# How the pressure controls the mean nearest-neighbour distance of RuGe (P2_13)

Calculations with PBE in GPAW are used to find a pressure for RuGe (P2_13). At that setting, the mean nearest-neighbour distance should equal 2.4681 Å within 0.0006 Å. Only the settings 0, 1.5, 3 and 6 GPa can be computed. Values between them are not available.

The first run, at 0 GPa, gives 2.4695 Å. The current value is too high. We recall that pressure usually brings the atoms closer together. This points to 1.5 GPa as the next setting, and the calculation gives 2.4664 Å. The settings 0 GPa and 1.5 GPa are neighbours, and the target of 2.4681 Å lies between their results. Neither result is within the tolerance. The closest is 0 GPa, with 2.4695 Å. A straight line between the two results reaches the target at about 0.7 GPa.